# Tuning the mean nearest-neighbour distance of AlInSbP (P-4m2) by strain along [100] under uniaxial stress

For AlInSbP (P-4m2), we look for the strain along [100] under uniaxial stress that gives a mean nearest-neighbour distance of 2.526 Å within 0.001 Å. The mean nearest-neighbour distance is calculated with PBEsol, using VASP. Only the following settings can be used in a run: -3, -2, -1 and 0 %.

We start at 0 %. The result is 2.541 Å. The next run uses −1 % and gives 2.536 Å. This choice follows from two facts: the value so far is too high, and stretching a crystal usually moves its atoms apart. The linear estimate from the last two runs is about −3.0 %. At −3 %, the nearest available setting, the result is 2.526 Å. The result meets the target of 2.526 Å within the tolerance. The search stops here.